Which of the 12 crystals that contain lanthanum has a density of states near the Fermi level of 0.622 states/eV per atom, give or take 0.010 states/eV per atom? I checked one candidate at a time with optB88-vdW calculations in SIESTA. The table below collects the volume per atom of the candidates from earlier calculations.

```
candidate,volume per atom (Å³)
LiLaZn4Ge4 (P4mm),19.96
La2GaPt2As (Imm2),23.50
KLaTa2O6 (Fm-3m),13.17
LaIrGe3 (I4mm),20.70
La2GaCo2As (Imm2),21.03
LaIr3Si2 (P6/mmm),17.25
La2GaNi2As (Imm2),21.25
La2GaPd2As (Imm2),23.51
LaAlAu3Si (P2/m),20.23
NaLaTa2O6 (Fm-3m),13.00
LaScIr4 (F-43m),18.24
LaIn (CsCl type),31.02
```

Among crystals that contain lanthanum, a larger volume per atom has mostly gone with a higher density of states near the Fermi level in earlier results. That steered which candidate I picked next. Starting with NaLaTa2O6, I got a density of states near the Fermi level of 0.297 states/eV per atom. With the result too low, LaIrGe3 came next because of its larger volume per atom (20.70 Å³). It gave 0.328 states/eV per atom. That is too low, so the next candidate needed a larger volume per atom: LaIn, with 31.02 Å³. It gave 0.623 states/eV per atom. This one fits, and the search ended after three runs.